Goal: find the share of Mo replaced by Ta at which the lattice parameter a of Pt3IrMo4 (Pmm2) is 2.7423 Å, give or take 0.0010 Å. The calculations are done with PET-MAD-S 1.6 in UPET. Runs can only be done at the following settings: 0, 6.25, 12.5 and 25 %.

The first run, at 12.5 %, gives 2.7464 Å. The value is too high, but one run does not show the direction. We try 6.25 % next and get 2.7418 Å. With that, the result is inside the tolerance and no further runs are needed. An interpolation between the runs puts exactly 2.7423 Å at roughly 6.93 %.